Search over share of S replaced by Se for a target elastic constant C44 in GeS (R3m)

This section follows a search for the share of S replaced by Se that brings the elastic constant C44 of GeS (R3m) to 36.6 GPa, with a tolerance of 0.4 GPa, based on rev-vdW-DF2 runs in CP2K. Runs are available at 0, 25, 75 and 100 % and at no other settings, which means the setting in question can only be one of these.

At 100 %, the first value obtained is 31.8 GPa. With the first run placed at an extreme setting and its result too low, the remaining choices all lay on one side of it. The search therefore continued with 75 %, and the result there was 33.8 GPa. A straight line through the last two runs reaches the target at about 40 %, so the nearest available setting, 25 %, is taken next and gives 36.8 GPa. This lies within the tolerance, so the search ends here after three runs.